# Identification of a crystal with a specified effective electron mass among crystals of four elements

Among 9 crystals of four elements, a crystal with an effective electron mass of 0.125 mₑ ± 0.020 mₑ is sought. Candidates are calculated one after another using the unnamed code at the PBE level. Values of band gap from earlier calculations are given for all candidates in the following table.

```
candidate,band gap (eV)
YGaInN3 (Cc),1.633
SrCaNCl (R3m),2.148
Zn2Cd2SeS3 (P3m1),0.650
ScAl3In2N6 (P3m1),0.806
AlInAsP (R3m),1.041
GaCuSeS (P-4),0.346
MgZnSi4O10 (Amm2),3.659
MgCd2Se2S (I-4m2),1.274
Sr3Li4PbN4 (I-42m),0.727
```

Among crystals of four elements, a larger band gap has mostly been found together with a larger effective electron mass in earlier results, and the search is guided accordingly. A first calculation for YGaInN3 gave an effective electron mass of 0.334 mₑ. To bring the value down, the search moved to a smaller band gap: AlInAsP, with 1.041 eV, gave 0.080 mₑ. A straight line through the last two results put the target at a band gap of about 1.146 eV. Of the remaining candidates, MgCd2Se2S came nearest (1.274 eV) and gave 0.133 mₑ. The target of 0.125 mₑ is thereby met within the tolerance, and this crystal is identified as the one sought.